Screening crystals that contain nickel by formation energy

Which of these 11 crystals that contain nickel has a formation energy of -0.32 eV/atom, within 0.02 eV/atom? We find out by calculating one candidate after another with PBEsol in GPAW 26.7.0. The mean atomic mass is known for all candidates. Here it is:

| candidate | structure | mean atomic mass (u) |
|---|---|---|
| CoNiSi3Ge | R3m | 46 |
| Al3CoNiCu | Pm | 44 |
| NbNi3 | I4/mmm | 67 |
| InNiAg | P3m1 | 94 |
| Al5NiW2 | P4/mmm | 70 |
| HfNiSi2 | P4/mmm | 73 |
| CaNiCuP2 | I-4m2 | 45 |
| ZrNiH2 | Cmmm | 38 |
| FeNiAs4 | R-3m | 69 |
| Fe5Co3NiPt | Amm2 | 71 |
| AlNiCu | Imm2 | 50 |

Among crystals that contain nickel, a higher mean atomic mass has mostly gone with a higher formation energy in earlier results, so the search uses that.

The first crystal calculated is AlNiCu. Result: -0.35 eV/atom. The value falls short. A higher mean atomic mass should help, so NbNi3, at 67 u. It gives -0.33 eV/atom. That fits, so the search stops with this crystal after two runs.